Ge3Te2Se (C2/m): tuning the lattice parameter b through the pressure

We seek the pressure at which Ge3Te2Se (C2/m) has a lattice parameter b of 12.1684 Å. A deviation of 0.0100 Å is accepted. The lattice parameter b is calculated with r2SCAN, using VASP. Calculations are available only at the following settings: 0, 1, 2, 3 and 4 GPa.

We begin at 0 GPa. The result is 12.4341 Å. The current value is too high. We recall that pressure usually shortens the lattice parameters. This points to 2 GPa as the next setting, and the calculation gives 12.2900 Å. Drawing a straight line through the last two points, we expect the target near 3.7 GPa. The run at 4 GPa, the nearest setting, gives 12.1667 Å. That value falls within the tolerance, and the search stops here.